### Strain along [1-100] under uniaxial stress as a handle on the transverse strain of SiC (R3m)

In this exercise, the strain along [1-100] under uniaxial stress is varied until the transverse strain of SiC (R3m) lies within 0.040 % of 0.475 %. The transverse strain is calculated with HSE06 in the unnamed plane-wave code. For this exercise, the available settings are limited to -3, -1.5, +1.5 and +3 %.

A first calculation at -1.5 % yields 0.227 %. So far the result is too low, and it is known that a crystal that is stretched in one direction usually shrinks across it. The search therefore continues with -3 % and obtains 0.470 %. With this, the result is within the tolerance and we stop after two runs.